This search targets a volume per atom of 22.62 Å³ (within 0.05 Å³) for W4Te3Se5 (P3m1) by varying the biaxial strain in the (0001) plane. All runs use PET-MAD-S 1.6+D3(BJ) in UPET 0.3.1. The settings available to me were -1.5, -0.75, 0, +0.75 and +1.5 %, and I have no results in between.

My first run, at 0 %, gives 22.37 Å³. At this point my result was too low. It is known that stretching a crystal usually gives it more volume, so the next setting I chose was +1.5 %, and it yielded 22.86 Å³. A straight line through the last two runs reaches the target at about +0.77 %. The nearest available setting is +0.75 %, which gives 22.60 Å³. This matches the target of 22.62 Å³ within the tolerance, so I stopped the search after three runs.